There are 15 crystals that contain cobalt to choose from. We look for one with a maximum zone-centre phonon frequency without LO shift of 233.2 cm⁻¹, within 7.0 cm⁻¹, calculating one candidate at a time with MACE-MPA-0 in MACE 0.3.16. Earlier calculations give the mean nearest-neighbour distance of every candidate. These values are collected in the following table.

```
candidate      structure  mean nearest-neighbour distance (Å)
Co3Ni4Si4           P3m1                               2.2981
Co2Pt5IrSi8           Cm                               2.3587
Ta2NbCo9          P4/mmm                               2.5822
MnCo2Ni2Pt2Ru     P4/mmm                               2.5562
CoBiSO2             P4mm                               2.1252
V13Co3            P4/mmm                               2.5474
TiCo2Ge          Heusler                               2.5133
MnFeCoNi            P2/m                               2.5047
Co3Pd2PtSi3         Amm2                               2.3410
MnCoSn2             P2/m                               2.6338
CoRu2Sn          Heusler                               2.6676
CdCo              P6/mmm                               2.6275
Fe4Co3Ni           Im-3m                               2.4750
Fe4Co3Ni          P4/mmm                               2.4670
NbAlCoCu            P4mm                               2.5185
```

Among crystals that contain cobalt, a larger mean nearest-neighbour distance has in earlier results mostly gone together with a lower maximum zone-centre phonon frequency without LO shift. The search draws on this tendency. For Co2Pt5IrSi8, the first candidate, the calculation yields 408.8 cm⁻¹. The result exceeds the target. We therefore turn to CoRu2Sn, whose mean nearest-neighbour distance of 2.6676 Å is larger. Its value is 194.5 cm⁻¹. A linear estimate gives a mean nearest-neighbour distance of about 2.6118 Å for the target. Of the candidates left, CdCo lies closest, at 2.6275 Å. It gives 230.6 cm⁻¹. With this result the target is met within the tolerance. This crystal is the answer, and the search took three runs.